# A crystal with the wanted cohesive energy among crystals that contain sulfur

To find a cohesive energy of 4.58 eV/atom within 0.06 eV/atom among 14 crystals that contain sulfur, we calculated the candidates one at a time with PBEsol in VASP. The structures used here come from an earlier relaxation with r2SCAN.

The table below gives the known mean atomic mass of each candidate.

```
candidate,mean atomic mass (u)
TeSO6 (R-3),31.96
SnSeS (I2_12_12_1),76.58
AlPSe2S2 (C2),46.67
AlAgS2 (P3m1),49.74
LiCSN (R3m),16.25
MgS (NiAs type),28.18
LiBS2 (I-42d),20.47
CuCSN (R3m),30.41
Be2AlCuS4 (I-42m),29.60
In2TeS4 (I4/m),69.35
Be4S3O (P-43m),18.53
Ga2S3 (Imm2),47.13
AgCSN (R3m),41.49
InTlTeS4 (I-4),82.15
```

In earlier results for crystals that contain sulfur, the ones with a higher mean atomic mass have mostly had a lower cohesive energy. We use this to pick the next candidate.

The search begins with TeSO6, at 3.98 eV/atom. Since that is too low, we pick LiCSN, whose mean atomic mass is lower at 16.25 u. Its result is 5.01 eV/atom. Drawing a straight line through the last two points, the target should sit near a mean atomic mass of 22.81 u. LiBS2 is nearest among those left, with 20.47 u, and comes out at 4.62 eV/atom. So this is the crystal we were looking for.